## The thickness of a hydrogen-capped film with (11-20) faces needed for a set ionisation energy of SiGe (wurtzite)

At which thickness of a hydrogen-capped film with (11-20) faces does the ionisation energy of SiGe (wurtzite) reach 5.55 eV, within 0.05 eV? Answered by PBEsol calculations in GPAW 26.7.0. Only 3.9, 5.9, 7.8 and 9.8 Å are available as settings.

First run at 5.9 Å: 5.07 eV. The value is below target. One run does not show which way to go, so 7.8 Å is tried next, giving 4.76 eV. The step went the wrong way, so next is 3.9 Å on the other side: 5.52 eV. This is within tolerance, and the search ends after three runs.